Which of the crystals that contain nitrogen has the wanted density

The question is which of 11 crystals that contain nitrogen has a density of 11.71 g/cm³, within 0.10 g/cm³. I calculate the density with r2SCAN in VASP 6.6.1, one candidate at a time.

For each candidate, the mean atomic mass is already known. The table gives it.

```
candidate,structure,mean atomic mass (u)
Al3B3Sb2PN3,P31m,35.82
Ge2SiN4,I-42d,32.77
ScGaN2,R3m,35.67
Zr5TiN6,Pmmm,49.00
Al2Ga2InN5,Cm,37.83
ZrNb3C2N2,P-3m1,52.75
AlGaSbN,P3m1,58.12
Ta3Nb2VN3,Cm,91.29
AlInSbN,R3m,69.39
AgNO2,Imm2,38.47
Sc3Al3Ga2N8,Cmm2,29.21
```

The choice follows a trend from earlier results for crystals that contain nitrogen: a higher mean atomic mass mostly comes with a higher density.

The first candidate is Ge2SiN4, with a density of 5.09 g/cm³.

Too low, so I move to a higher mean atomic mass. Ta3Nb2VN3 has 91.29 u and comes out at 11.73 g/cm³.

This meets the target 11.71 g/cm³ within the tolerance, and the search ends with this crystal.